The task is to find, among 10 crystals that contain arsenic, one with a volume per atom of 36.9 Å³ (within 0.7 Å³). Candidates are calculated one by one using PBE in VASP 6.6.1.

The candidates and their known mean atomic mass are as follows.

| candidate | structure | mean atomic mass (u) |
|---|---|---|
| Sc2As3Se3 | P-62m | 68.95 |
| Si2As | P4/mbm | 43.70 |
| Ga3Sb2As | I-4m2 | 87.94 |
| Al4As3N | P-43m | 43.34 |
| B3As2 | P-3m1 | 36.45 |
| KHfAs | P4/mmm | 97.50 |
| RbAs2 | I4/mcm | 78.44 |
| SnAs2Se | P6_3/mmc | 86.88 |
| As2S | I4/mcm | 60.63 |
| Ga2SbAs | R3m | 84.03 |

For crystals that contain arsenic, the mean atomic mass and the volume per atom have mostly risen together in earlier results. So we pick candidates with that in mind.

The first candidate is SnAs2Se. Its volume per atom comes out at 23.2 Å³. That is below the target. A crystal with a higher mean atomic mass should help, so KHfAs (97.50 u) is next, giving 36.8 Å³. That matches 36.9 Å³ within the tolerance, so this is our crystal.